# Which of the crystals that contain niobium has the wanted formation energy?

Which of 12 crystals that contain niobium has a formation energy of -0.8592 eV/atom, within 0.0600 eV/atom? We calculate the formation energy with PET-MAD-S 1.6 in UPET 0.3.1, one candidate at a time.

Here are the candidates with their mean atomic mass, which is known in advance.

```
candidate    structure  mean atomic mass (u)
TiNbCN          P4/mmm                 41.70
TaNb2C3           Immm                 67.13
HfTa2Nb2C5        R-3m                 78.63
ZrHf2TaNbN5       Imm2                 79.21
NbPdGe          P4/nmm                 90.65
Hf2TiNb4N7        Imm2                 62.47
Nb3Au             Cmmm                118.92
TiNbN2            Pmm2                 42.20
NbGe2           I4/mmm                 79.39
TiTa2NbC4         C2/m                 68.84
TaNb              Cmmm                136.93
Nb3AsP2             Cm                 69.26
```

Among crystals that contain niobium, earlier results suggest that the formation energy is mostly higher when the mean atomic mass is higher. The search makes use of this trend.

A first calculation for TiNbCN gives -1.2732 eV/atom. Too low. The next choice is Hf2TiNb4N7, with a higher mean atomic mass of 62.47 u, and it yields -1.5144 eV/atom. Against the rule of thumb, Hf2TiNb4N7 took us further from the target. The mean atomic mass is clearly not the only factor, so the search continues. Since the result is below the target, we look for a higher mean atomic mass. NbPdGe, at 90.65 u, gives -0.3410 eV/atom. Drawing a straight line through the previous two points, the target should be near a mean atomic mass of 78.21 u. The nearest remaining candidate is HfTa2Nb2C5, at 78.63 u, which gives -0.8139 eV/atom. The search ends here, as this crystal matches what we were looking for.